**A search through crystals that contain osmium for a given volume per atom**

The task is to find a crystal among 16 crystals that contain osmium whose volume per atom is 19.248 Å³. A deviation of 0.500 Å³ is allowed. We calculate one candidate after another with MACE-MPA-0 in MACE 0.3.16.

The mean atomic mass is already known for each candidate. The table lists it.

| candidate | mean atomic mass (u) |
|---|---|
| LiOsO3 (R-3c) | 49 |
| Li2PtOsO6 (R-3) | 50 |
| Zr2CuOs (P4/mmm) | 109 |
| Ga3Os (P4_2/mnm) | 100 |
| RbOs2O6 (Fd-3m) | 62 |
| Na4OsSN2 (P4/mmm) | 43 |
| ZrOs2 (P6_3/mmc) | 157 |
| CaOsS3 (cubic perovskite) | 65 |
| RuOsB4 (Pmm2) | 56 |
| OsAsP (Pmn2_1) | 99 |
| OsMoTe2Se2 (P2/m) | 117 |
| OsB2 (Pmmn) | 71 |
| LiCuOs2O6 (R32) | 55 |
| NbAg2OsO6 (R-3) | 59 |
| SrMgOsO4 (I4mm) | 52 |
| TiOsTe (half-Heusler) | 122 |

We know something about crystals that contain osmium from earlier results. Their mean atomic mass and volume per atom mostly rise together. So a candidate with a higher mean atomic mass likely has a larger volume per atom.

First comes RuOsB4. The calculated volume per atom is 8.949 Å³. We are below the target. Next is TiOsTe, with a higher mean atomic mass of 122 u. Its result is 19.347 Å³. This crystal meets the tolerance. The search ends after two runs.